Problem: 17 crystals that contain aluminium are candidates for a maximum zone-centre phonon frequency without LO shift of 654.0 cm⁻¹, within 20.0 cm⁻¹. We calculate them one by one with PET-OMAD-S in UPET.

Known beforehand is the mean atomic mass of every candidate:

```
candidate           structure  mean atomic mass (u)
LaAlO3       cubic perovskite                    43
Al6Cu2Rh                 P2/m                    44
Al3Cu                    R-3m                    36
AlGa3SbP3                Pmm2                    56
Al2GaAs2N5                R3m                    34
AlInBAs3                 Imm2                    63
Al4GaIn2As7              Imm2                    67
AlGa2SbP2                P3m1                    58
AlIn6N7                 I-4m2                    58
AlAgSi                 P4/nmm                    54
AlBAsN                    R3m                    32
TiTaAl2                I4/mmm                    71
AlGa3Sb4                  R3m                    90
ScAl2InN4                P3m1                    34
AlMoN2                   P3m1                    38
Al3Ga3Sb5As              P3m1                    81
Y3Mg2Al                 P-3m1                    57
```

For crystals that contain aluminium, earlier results show that those with a higher mean atomic mass mostly have a lower maximum zone-centre phonon frequency without LO shift, so the choice follows mean atomic mass.

1. First, Y3Mg2Al. Its maximum zone-centre phonon frequency without LO shift comes out as 235.0 cm⁻¹.
2. To bring the value up, we choose a lower mean atomic mass. Al2GaAs2N5 has 34 u and gives 771.2 cm⁻¹.
3. By a straight line through the last two points, the target needs a mean atomic mass near 39 u. AlMoN2, with 38 u, is closest among the rest and yields 767.6 cm⁻¹.
4. Too high, so the next pick has a higher mean atomic mass: LaAlO3, 43 u, giving 650.3 cm⁻¹.

This is the crystal sought, found after four runs.